### Locating a chosen estimated Vickers hardness within crystals of space group Cm

Among 13 crystals of space group Cm, I searched for one whose estimated Vickers hardness equals 7.3 GPa to within 0.1 GPa, using PET-OMat-S calculations in UPET 0.3.1, one candidate at a time. Earlier calculations provide the mean nearest-neighbour distance for each candidate, as listed in the following table.

```
candidate	mean nearest-neighbour distance (Å)
GaIn2SbAs2	2.60
Ga4SbAsP2	2.43
AlIn2BP4	2.23
Ga6SbAs5	2.50
Al4In2As3P3	2.45
In4SbAsP2	2.63
Al3Ga3P2N4	2.01
Si7GeSn4	2.48
SiGe4Sn5	2.58
Al2Ga4As3P3	2.41
Al4SbAsP2	2.43
Al2InB3As6	2.21
Al6As5P	2.44
```

Among crystals of space group Cm, a larger mean nearest-neighbour distance has mostly gone with a lower estimated Vickers hardness in earlier results, and I chose candidates accordingly. The first candidate is AlIn2BP4, whose estimated Vickers hardness comes out as 6.0 GPa. Since the result falls short of the target, the next candidate has a smaller mean nearest-neighbour distance. I took Al2InB3As6 (2.21 Å) and obtained 7.3 GPa. This crystal is therefore the one I was looking for.